LaAu2Si2 (I4/mmm): matching a target mean nearest-neighbour distance through the biaxial strain in the (001) plane

For LaAu2Si2 (I4/mmm), we looked for the biaxial strain in the (001) plane at which the mean nearest-neighbour distance was 2.6177 Å, give or take 0.0006 Å. We ran PBEsol in VASP 6.6.1 at one setting after another. We restricted ourselves to -1.5, -1, -0.5 and 0 %, because no calculations could be carried out at any other setting.

The first run, at 0 %, gave 2.6218 Å. At this point the value was too high. We knew that stretching a crystal usually moves its atoms apart, so we chose -1 % as the next setting, on the side that this pointed to. It gave 2.6142 Å. A straight line through the last two runs reached the target at about -0.54 %. The nearest setting available was -0.5 %, which gave 2.6180 Å. That was close enough, and the search ended here.